This search examines 14 films that contain antimony for an electron affinity of 4.055 eV, with a tolerance of 0.050 eV. Each candidate is calculated individually with PBE, using SIESTA 5.4.2. The calculations were performed on structures that had been relaxed with PBEsol beforehand. Values of the band gap from earlier calculations are listed below for all candidates.

| candidate | crystal structure | film | band gap (eV) |
|---|---|---|---|
| MnSbS2Br(010) | C2/m | 3.8 Å | 1.1 |
| AlIn4Sb2P3(010) | R3m | 4.3 Å | 1.7 |
| Al3SbAs2(11-20) | P3m1 | 8.3 Å | 0.9 |
| AlGaSbP(11-20) | R3m | 6.1 Å | 0.0 |
| In2SbP(11-20) | R3m | 8.8 Å | 1.1 |
| AlGa4SbAs4(010) | Cm | 6.1 Å | 0.2 |
| GaInSb2(11-20) | R3m | 4.5 Å | 1.1 |
| GaIn4Sb2P3(11-20) | R3m | 8.5 Å | 1.0 |
| GaInSbN(11-20) | R3m | 3.9 Å | 1.6 |
| GaIn4Sb3As2(11-20) | R3m | 8.9 Å | 0.9 |
| BiSb(11-20) | R3m | 13.3 Å | 0.2 |
| Al6SbAs5(10-10) | P31m | 18.3 Å | 1.4 |
| GaInSbAs(11-20) | P3m1 | 6.5 Å | 0.7 |
| Ca4Sb2Se(11-20) | P-6m2 | 5.0 Å | 1.1 |

The choice of candidates is guided by earlier results for films that contain antimony, in which a larger band gap mostly accompanies a smaller electron affinity.

Starting with AlIn4Sb2P3(010), one obtains an electron affinity of 3.421 eV.

This is too low, so a crystal with a smaller band gap is taken next. The choice is Al6SbAs5(10-10), with a band gap of 1.4 eV, and it gives 3.647 eV.

As the result falls short of the target, the next candidate should have a smaller band gap. In2SbP(11-20), at 1.1 eV, is chosen and yields 3.632 eV.

Against the expected tendency, In2SbP(11-20) gives a value further from the target. This shows that the band gap alone does not determine the outcome, and the search proceeds. Since the result is too low, the search moves to a smaller band gap. The candidate Al3SbAs2(11-20), whose band gap is 0.9 eV, gives 4.081 eV.

This result matches the target within the tolerance, so the crystal is the one being looked for. The search required four runs.